Using PET-MAD-S 1.6 in UPET, we look for the biaxial strain in the (0001) plane at which the maximum zone-centre phonon frequency without LO shift of SiGe (R3m) equals 456.8 cm⁻¹ to within 0.8 cm⁻¹. Keep in mind that calculations are available only at -0.5, 0, +0.5 and +1 %, so the answer has to be one of these settings.

Starting at 0 %, we find 462.5 cm⁻¹. Too high. To learn which direction helps, we make a second run at +0.5 % and obtain 457.2 cm⁻¹. The target is met within the tolerance, and the search is complete.